**Maximum zone-centre phonon frequency without LO shift of Y2TaNbO8 (C2) as a function of strain along [001] under uniaxial stress**

For Y2TaNbO8 (C2), the maximum zone-centre phonon frequency without LO shift depends on strain along [001] under uniaxial stress. Which value gives 775.4 cm⁻¹, within 0.5 cm⁻¹? MACE-MPA-0 calculations in MACE 0.3.16 decide. The choice of settings is fixed. Calculations can be done at -1.5, -0.75, 0, +0.75 and +1.5 %, and at no other values.

At 0 %, the first run gives 774.5 cm⁻¹. This falls short of the target. A single point cannot show the way. At +1.5 %, the second run gives 770.1 cm⁻¹. That step went the wrong way. So -0.75 %, on the other side, comes next. It gives 777.1 cm⁻¹. No setting meets the tolerance. The target of 775.4 cm⁻¹ lies between the results for -0.75 % and 0 %, which are neighbours. Neither is close enough. The closest is 0 %, with 774.5 cm⁻¹. A straight line between the two results reaches the target at about -0.26 %.

The next table collects the runs described above. Their order is the order in which they were made.

| strain (%) | max. phonon at Γ, no LO shift (cm⁻¹) |
|---|---|
| 0 | 774.5 |
| 1.5 | 770.1 |
| -0.75 | 777.1 |